# Finding a wanted formation energy among crystals that contain tungsten

The task is to find, among 12 crystals that contain tungsten, a crystal whose formation energy is -0.096 eV/atom to within 0.020 eV/atom. I run r2SCAN calculations in GPAW 26.7.0 for one candidate after another.

The table below gives the mean atomic mass of each candidate, which is known in advance.

```
candidate       structure  mean atomic mass (u)
WSiGe                Cmcm                 94.85
WAs2                 C2/m                111.23
HfWMo2N4             C2/m                 76.28
TiTa2WSi4Ge4         C222                 83.04
WMoSi3Ge             Amm2                 72.78
Ta2W4CN5               Cm                 98.28
WSi2               I4/mmm                 80.00
Cd3WN4             Pmn2_1                 72.14
WC            zinc blende                 97.93
TaNb2WMo             Amm2                129.31
WTeO6                P2/m                 50.93
NbW3Si8              P2/m                 72.43
```

For crystals that contain tungsten, earlier results suggest that the formation energy is mostly higher where the mean atomic mass is higher. I let this guide the search. My first calculation is for WTeO6, and it gives -1.630 eV/atom. The value falls short of the target, so I move to WAs2, whose mean atomic mass of 111.23 u is higher. The calculation gives -0.081 eV/atom. So this is the crystal the search was after, and I stop here.